Question: what biaxial strain in the (10-10) plane gives Al3Ga2InN6 (P3m1) a mean nearest-neighbour distance of 1.920 Å, within 0.001 Å? Runs at several settings with PBE in the unnamed code answer it. Only the following settings can be run: -2.4, -1.6, -0.8 and 0 %.

A first calculation at 0 % gives 1.937 Å.

Current value: too high. Because stretching a crystal usually moves its atoms apart, the search moves toward -1.6 %. Result: 1.920 Å.

Since this lies within the tolerance, the setting is accepted and the search ends.